**Identifying, among crystals that contain tin, a crystal with a given mean nearest-neighbour distance**

Among 12 crystals that contain tin, a crystal with a mean nearest-neighbour distance of 2.187 Å, within 0.040 Å, was sought by calculating the mean nearest-neighbour distance of one candidate after another with PBEsol in VASP.

The table below gives the known mean atomic mass of every candidate.

| candidate | structure | mean atomic mass (u) |
|---|---|---|
| Ti4GeSn2C | Pm | 64.2 |
| ZnAl2SnN4 | Pm | 36.8 |
| GeSnS2 | Pm | 63.9 |
| NdAuSn | P6_3mc | 153.3 |
| BaSrZrSnO6 | P4mm | 53.1 |
| Mg2Ag4GeSnSe8 | C2 | 81.4 |
| MgAg2SnSe4 | I-42m | 84.3 |
| SnPbTe2 | R-3m | 145.3 |
| SnSb2O6 | R3 | 50.9 |
| Ta4Ge2SnC3 | P3m1 | 102.4 |
| CdSn2Te2Se | P3m1 | 114.0 |
| Ag2PtSn | F-43m | 132.4 |

Earlier results for crystals that contain tin show that those with a higher mean atomic mass mostly have a larger mean nearest-neighbour distance, and this trend guided the choice.

Starting with SnSb2O6, the calculation gives a mean nearest-neighbour distance of 2.040 Å.

As the value is below the target, Ti4GeSn2C is chosen next for its higher mean atomic mass of 64.2 u, and it gives 2.403 Å.

Drawing a straight line through the last two points suggests a mean atomic mass of roughly 56.3 u, and BaSrZrSnO6, at 53.1 u, is the closest candidate left. Its value is 2.214 Å.

This crystal is therefore the one that was sought, and the search ended there.